Using PBEsol in VASP 6.6.1, we search 11 crystals of space group P3m1 for one with a degree of spin polarisation near the Fermi level of 46 %, allowing a deviation of 2 %. Candidates are calculated one at a time. The crystal structures were relaxed beforehand with PBE, a different method from the one used for these calculations.

Here are the candidates with their mean atomic mass, which is known in advance.

\begin{tabular}{lr}
\hline
candidate & mean atomic mass (u) \\
\hline
VGaGeC & 51 \\
TiInAs2 & 78 \\
TiCrN2 & 32 \\
Ta2CrRuN4 & 71 \\
CoPd & 83 \\
FeCuSe2 & 69 \\
CoNiRu & 73 \\
MnCdPI & 81 \\
MnHgS2 & 80 \\
TiTa2CrN4 & 65 \\
TaCrMoC3 & 61 \\
\hline
\end{tabular}

We can narrow the search with a trend seen in earlier results for crystals of space group P3m1: those with a higher mean atomic mass mostly also have a higher degree of spin polarisation near the Fermi level.

We begin with CoNiRu. Its degree of spin polarisation near the Fermi level comes out as 20 %. The value lies below the target. We therefore choose a crystal with a higher mean atomic mass, namely CoPd (83 u), which gives 70 %. Drawing a straight line through the previous two points, the target should be near a mean atomic mass of 78 u. The nearest remaining candidate is TiInAs2, at 78 u, which gives 45 %. This crystal is the one we were looking for, so the search ends after three runs.